Searching over share of Pd replaced by Ni for a target volume per atom in Pd2Ge (P-62m)

For Pd2Ge (P-62m), we look for the share of Pd replaced by Ni that gives a volume per atom of 15.6 Å³ (within 0.2 Å³). Calculations with MACE-MPA-0 in MACE will tell us. Our choice is limited to 0, 33.3, 50, 83.3 and 100 %. Any other setting is outside what we can compute.

We begin with a run at 83.3 %. It returns 12.6 Å³.
The value is below the target. With a single point we cannot yet see the direction. We try 33.3 %. The result is 14.5 Å³.
Fit a straight line to the last two points. The target falls at roughly 4 %. So we run at 0 %, the nearest setting. We get 15.5 Å³.
This is close enough to the target of 15.6 Å³. We stop here.